To find the biaxial strain in the (001) plane at which Ta2AlGa (Pmmm) has a density of 12.10 g/cm³, within 0.02 g/cm³, a series of PBEsol calculations was run in GPAW. Only the settings -2.25, -1.5, -0.75 and 0 % were available for the runs.

A first calculation at 0 % returns 11.69 g/cm³.

At this point the result is too low. It is known that stretching a crystal usually lowers its density. This points the search toward -1.5 %, where the value is 11.96 g/cm³.

According to a straight line through the previous two runs, the target lies at about -2.28 %. At -2.25 %, the setting closest to this, the calculation gives 12.09 g/cm³.

This is within the tolerance of the target, so the search ends here.